**Which of the crystals of two elements reaches the wanted Debye temperature**

We search 12 crystals of two elements for a Debye temperature of 506.5 K within 20.0 K, running MACE-MPA-0+D3(BJ) in MACE for one candidate after another.

The mean atomic mass is available for each candidate beforehand:

```
candidate,structure,mean atomic mass (u)
Mg2Si,antifluorite,25.6
Lu2O3,R-3c,79.6
SiO2,P3_121,20.0
HfO2,Pca2_1,70.2
HfO2,fluorite,70.2
HfO2,rutile,70.2
GeO2,rutile,34.9
ZrO2,P4_2/nmc,41.1
AlSb,zinc blende,74.4
CdS,zinc blende,72.2
InSb,zinc blende,118.3
SnC,zinc blende,65.4
```

For crystals of two elements, earlier results link a higher mean atomic mass to a lower Debye temperature in most cases. This trend guides which candidate is tried next.

The search begins with ZrO2, whose Debye temperature is 441.6 K. Below the target, so the search turns to a lower mean atomic mass. Mg2Si, at 25.6 u, yields 499.9 K. With this result, the sought crystal is found and the search is complete.